Objective: find the biaxial strain in the (010) plane at which the density of Ti3Sn (Cmcm) reaches 6.110 g/cm³ within 0.005 g/cm³. Each run is a MACE-MPA-0 calculation in MACE 0.3.16. Runs are available only at the following settings: -1, 0, +1 and +2 %.

Run 1, at 0 %: 6.073 g/cm³. As stretching a crystal usually lowers its density, a value that is too low indicates on which side to continue. The next run uses -1 % and yields 6.110 g/cm³. The search is terminated: the tolerance is satisfied after two runs.